For Si7Ge3 (R3m), the pressure is to be found at which the band gap equals 0.36 eV to within 0.01 eV. The question is answered by calculations with GFN1-xTB, using tblite. No settings other than 0, 1.5, 3 and 6 GPa were considered in the calculations.

The search is started at 0 GPa, where 0.42 eV is obtained.

The extreme setting used first gave too high a value. Consequently, only the settings on one side were left to be tried, and the run with 1.5 GPa followed, yielding 0.39 eV.

The target is estimated at about 3.0 GPa by a straight line through the two latest runs. The nearest setting that can be used is 3 GPa, and it gives 0.36 eV.

This value lies within the tolerance, so the search was concluded after three runs.